Progress on a search of crystals that contain selenium by volume per atom

We are looking for a crystal among 13 crystals that contain selenium whose volume per atom is 28.26 Å³, to within 0.70 Å³. Each candidate is calculated with PET-OMat-S in UPET 0.3.1, one after the other.

The mean atomic mass is already known for each candidate and is listed in the table below.

| candidate | mean atomic mass (u) |
|---|---|
| MnCrSeS (P3m1) | 54.49 |
| Cd4Te2SeS (I-42m) | 101.98 |
| MnHgSeS (P3m1) | 91.64 |
| InTlCu2Se4 (I-4) | 95.27 |
| Nb4GaSe8 (F-43m) | 82.55 |
| Zn2Cd2Te3Se (P3m1) | 102.17 |
| Hg8Te3Se4S (P3m1) | 145.97 |
| Zn2Pb3Se2S3 (Cm) | 100.65 |
| Cu8SeSO2 (F-43m) | 54.28 |
| Sn4Te2SeS5 (Cm) | 80.78 |
| Mg2Hg6Te6SeS (R3m) | 133.05 |
| Cd3Te2Se (Imm2) | 111.90 |
| CrSeO6 (Pmma) | 28.37 |

For crystals that contain selenium, previous results suggest that the mean atomic mass and the volume per atom tend to rise together: a higher mean atomic mass mostly means a larger volume per atom. The search makes use of this. A first run for Mg2Hg6Te6SeS yields 33.97 Å³. The target lies lower, so we went to a crystal with a lower mean atomic mass: Zn2Cd2Te3Se, at 102.17 u, which gives 31.38 Å³. The last two results define a straight line that reaches the target at a mean atomic mass of about 64.97 u. Among those left, MnCrSeS is closest (54.49 u), and its result is 16.64 Å³. Drawing a straight line through the last two results, we expect the target at a mean atomic mass of roughly 92.08 u. MnHgSeS, with 91.64 u, is the nearest remaining candidate and gives 26.37 Å³. A linear estimate from the two most recent results gives a mean atomic mass of about 98.86 u. The nearest remaining crystal is Zn2Pb3Se2S3, with 100.65 u, and it gives 28.15 Å³. This is within the tolerance, so this crystal is the one sought.